Searching crystals that contain germanium for a wanted mean nearest-neighbour distance

The task is to find, among 12 crystals that contain germanium, a crystal whose mean nearest-neighbour distance is 2.98 Å to within 0.03 Å. The mean nearest-neighbour distance is computed with vdW-DF-C09 in SIESTA, one crystal after another. As a guide we use the mean atomic mass, known for all candidates and listed below.

```
candidate            mean atomic mass (u)
GaIn7GeSe7 (P3m1)                    93.7
GeSb2Se4 (R-3m)                      90.3
GeBiSbTe4 (I-4m2)                   130.5
GeSn3C2 (Imm2)                       75.5
CdGe4S5 (I4/mmm)                     56.3
GeS (wurtzite)                       52.3
Sc2GeSb2Te7 (P-3m1)                 108.3
Sc2Ge2O5 (P-3m1)                     35.0
LaCo2Ge2 (I4/mmm)                    80.4
GeSnO4 (I-4m2)                       42.6
ScGe2SbSe5 (P3m1)                    78.5
GeSnS2 (Pmc2_1)                      63.9
```

For crystals that contain germanium, earlier results suggest a simple rule: a higher mean atomic mass usually means a larger mean nearest-neighbour distance. We let this rule steer the search. The first calculation, for LaCo2Ge2, gives 2.51 Å. As the value falls short of the target, the next candidate is chosen with a higher mean atomic mass. This is GeBiSbTe4 (130.5 u), which yields 3.02 Å. That is too high, so the next candidate has a lower mean atomic mass: Sc2GeSb2Te7, with 108.3 u. It gives 2.96 Å. The search ends here, since this is the crystal we wanted.